### Selection among crystals with the rock-salt structure by bulk modulus

To identify which of 14 crystals with the rock-salt structure has a bulk modulus of 157.52 GPa within 8.00 GPa, we compute the bulk modulus of individual candidates sequentially with PET-OMat-S in UPET. Earlier calculations provide the volume per atom for every candidate, as summarised in the following table.

| candidate | volume per atom (Å³) |
|---|---|
| GeSb | 24.76 |
| YS | 21.10 |
| MgO | 9.64 |
| ZnSe | 19.47 |
| MnS | 15.38 |
| HfAs | 19.90 |
| InN | 13.09 |
| ScSe | 20.59 |
| ZrAs | 20.46 |
| HfC | 12.52 |
| NaH | 14.09 |
| TiAs | 17.51 |
| PbBi | 34.51 |
| TaN | 10.78 |

For crystals with the rock-salt structure, prior data suggest that the volume per atom and the bulk modulus move in opposite directions: a larger volume per atom mostly coincides with a lower bulk modulus. This relation is used to guide the search.

Calculation of the bulk modulus of ScSe, the first candidate, gives 81.43 GPa.

The result being too low, the search proceeds to NaH, whose volume per atom of 14.09 Å³ is smaller. It returns 26.86 GPa.

Contrary to the rule of thumb, NaH moved the result away from the target. Evidently the volume per atom does not account for everything, and the search goes on. With the result too low, TaN is selected for its smaller volume per atom (10.78 Å³). Its calculated value is 296.92 GPa.

A straight line through the last two results places the target at a volume per atom of about 12.49 Å³. Among the remaining candidates, HfC (12.52 Å³) comes closest and gives 232.68 GPa.

This result is too high, so a crystal with a larger volume per atom is chosen next: InN, with a volume per atom of 13.09 Å³. It gives 150.30 GPa.

Accordingly, this is the crystal in question, and the search ends here.